# Finding the strain along [010] under uniaxial stress that gives HfMoN2 (Pnnm) a target density

At which strain along [010] under uniaxial stress does the density of HfMoN2 (Pnnm) come to 11.667 g/cm³, within 0.005 g/cm³? Calculations with PET-OMAD-S in UPET answer the question. The data set contains runs at -1, -0.5, 0, +0.5 and +1 % only.

The search begins at +0.5 %, which gives 11.645 g/cm³. The current value is too low, and stretching a crystal usually lowers its density. The search therefore continues with -0.5 %, where it finds 11.694 g/cm³. A linear estimate from the last two runs puts the target near +0.05 %. We run at 0 %, the closest setting available, and obtain 11.670 g/cm³. With this result inside the tolerance, the search is complete.